At which thickness of a film with (001) faces does the electron affinity of LiCl (rock salt) reach 1.100 eV, within 0.007 eV? We answer this with calculations using HSEsol in VASP. Before these calculations, the crystal structures had been relaxed with a different method, PBEsol. Runs are available at 5.1, 7.6, 10.1 and 12.7 Å and at no other settings.

A first calculation at 7.6 Å yields 1.011 eV. This falls short of the target. To find out which way to move, we make a second run at 12.7 Å, which gives 0.957 eV. We moved away from the target, so the next run is on the other side, at 5.1 Å. The result is 1.101 eV. That is within the tolerance, and no further runs are needed.